Which of 13 crystals that contain oxygen has a band gap of 1.89 eV, within 0.20 eV? We calculated the band gap one candidate at a time with BEEF-vdW in VASP. The mean nearest-neighbour distance of every candidate is available from earlier calculations and is collected here.

```
candidate	structure	mean nearest-neighbour distance (Å)
AlO	I4/mmm	1.9412
SrBiAsO6	P312	1.9943
Ti4C3O	R-3m	2.1216
ZrSnO4	P-4m2	2.0588
La2O3	R-3	2.3942
Sr2Sb2S3O2	C2/m	2.3577
Hf3SnO8	I-42m	2.0418
HfTiO	P2/c	2.2150
La2Si2O7	C2/m	1.7854
HfO2	Pca2_1	2.0638
Hf2O	CdI2 type	2.3231
BaHf2PbO6	Imm2	2.1903
Al2O3	I4/mmm	1.7799
```

Among crystals that contain oxygen, a larger mean nearest-neighbour distance has mostly gone with a smaller band gap in earlier results, and this guides which candidate to try.

We started with Hf3SnO8, which gives 3.62 eV. The value is above the target, and the next candidate therefore has a larger mean nearest-neighbour distance. For HfTiO, with 2.2150 Å, the result is 0.00 eV. A straight line through the last two results puts the target at a mean nearest-neighbour distance of about 2.1246 Å. Of the remaining candidates, Ti4C3O (2.1216 Å) comes nearest, and it gives 0.00 eV. The result is under the target, so the next choice was ZrSnO4, with its smaller mean nearest-neighbour distance of 2.0588 Å. It gives 1.80 eV. The result falls within the tolerance, so this is the crystal the search was looking for.